We look for the share of Na replaced by Li that brings the lattice parameter a of NaNO2 (Imm2) to 3.50 Å, allowing a tolerance of 0.03 Å. The calculations use PBEsol in VASP. Since calculations could be done at 0, 33.3, 66.7 and 100 % only, the question must be answered among these values.

The first run, at 66.7 %, gives 3.30 Å. We are below the target, but one result is not enough to fix the direction. A run at 33.3 % gives 3.42 Å.

The linear estimate from the last two runs is about 11 %. The nearest setting we can use is 0 %, giving 3.55 Å. Here the search finds no suitable setting. 3.50 Å falls between the results of 0 % and 33.3 %, two neighbouring settings, and both lie outside the tolerance. The closest result is that of 0 %, namely 3.55 Å, and a linear interpolation suggests 13 %.